Problem: among 15 crystals of space group C2/m, find one with a density within 0.400 g/cm³ of 3.361 g/cm³. Method: PBE, in the unnamed plane-wave code, calculating one candidate after another. For each candidate, the mean atomic mass is known in advance. It is listed here.

```
candidate  mean atomic mass (u)
Al2O3                     20.39
Co3NiSi8                  38.35
Nb2S5                     49.44
Fe3Pt2                   111.54
Cd4Pt3                   147.84
TiZnO3                    32.25
TaVS5                     56.03
NiPd                      82.56
FeNiPd2O4                 48.92
AlIn2N3                   49.77
TiTaMo2                  105.18
Sc5In2N7                  39.46
Ga3Pd7                    95.41
Ni2AgAu                  105.56
Cr2NiTe4                  96.16
```

We can be guided by a trend seen before in crystals of space group C2/m: those with a higher mean atomic mass mostly have a higher density. A calculation for Co3NiSi8 comes first and yields 4.934 g/cm³. We are above the target, so we move to Al2O3, with a lower mean atomic mass of 20.39 u. Its result is 3.507 g/cm³. We have found the crystal we were looking for, which ends the search.